The task is to find the biaxial strain in the (0001) plane at which TiGeO3 (R-3) has a density of 3.99 g/cm³, within 0.01 g/cm³. I use rev-vdW-DF2 calculations in Quantum ESPRESSO for it. Keep in mind that the setup allows -3, -2, -1 and 0 % and nothing else.

At -3 %, the first run comes out at 4.11 g/cm³.

At this point the result is too high, and stretching a crystal usually lowers its density. That points to -1 %, and the run there gives 3.99 g/cm³.

That result is close enough to 3.99 g/cm³, and the search ends after two runs.